For TiFeO3 (R-3), the in-plane stress depends on the biaxial strain in the (0001) plane. Using MACE-MPA-0 in MACE, we search for the biaxial strain in the (0001) plane that gives 6.10 GPa, within 0.70 GPa. Consider only -2.4, -1.2, +1.2 and +2.4 %, since runs at any other setting are not possible here.

At -2.4 %, the calculation yields -6.92 GPa. The value so far is too low. Since more stretching needs more tensile stress, the next setting is -1.2 %. It gives -3.49 GPa. A straight line through the last two runs reaches the target at about +2.2 %. The nearest available setting is +2.4 %, which gives 6.58 GPa. This lies within the tolerance, and the search ends.